### Matching a required density within a set of crystals that contain iridium

Among 15 crystals that contain iridium, one with a density of 8.753 g/cm³ (within 0.300 g/cm³) is sought. Candidates are calculated one after the other with r2SCAN in VASP 6.6.1.

The following table lists the mean atomic mass of the candidates, which is known beforehand.

\begin{tabular}{lr}
\hline
candidate & mean atomic mass (u) \\
\hline
CuIrWMo (Pmm2) & 134 \\
IrRu3 (Imm2) & 124 \\
NbVIr2O8 (Cmm2) & 55 \\
Sc3Ir2RuP3 (Amm2) & 79 \\
Ir3RuO8 (C2/m) & 67 \\
NiIrSiGe (Pmm2) & 88 \\
CuIr (P-1) & 128 \\
PdIrSi2 (Pmn2\_1) & 89 \\
AlIrMo6 (P-4m2) & 99 \\
TiZnGaIr (F-43m) & 94 \\
NiPd3Ir2Si3 (Pm) & 94 \\
Al3NiCuIr (Cmcm) & 66 \\
Ti2TaIrO8 (Pmmm) & 50 \\
VIrRuGe (P4mm) & 104 \\
PdIr3Si3Ge (Pm) & 105 \\
\hline
\end{tabular}

The choice was guided by a trend seen in earlier results for crystals that contain iridium: a higher mean atomic mass mostly comes with a higher density.

Starting with PdIrSi2, a value of 10.155 g/cm³ is found. Too high a value is obtained, so the search moves to a lower mean atomic mass. Sc3Ir2RuP3, at 79 u, gives 8.734 g/cm³. With the target of 8.753 g/cm³ matched within tolerance, the search ends at this crystal after two runs.